## Finding the pressure that gives W5Mo3 (P2) a desired lattice parameter a

The aim here is to find the pressure at which W5Mo3 (P2) has a lattice parameter a of 2.697 Å to within 0.003 Å. We address this with PET-MAD-S 1.6 in UPET. Runs are available at 0, 4, 8, 12 and 16 GPa and at no other settings.

At 0 GPa, the starting point, the result is 2.747 Å. The value so far is too high. Since pressure usually shortens the lattice parameters, the next run moved to 4 GPa, which gave 2.730 Å. Following a straight line through the two most recent runs, we expect the target around 11.8 GPa. At 12 GPa, the nearest available setting, we obtain 2.698 Å. That result lies within the tolerance, and no further runs were needed. The search took three runs in total.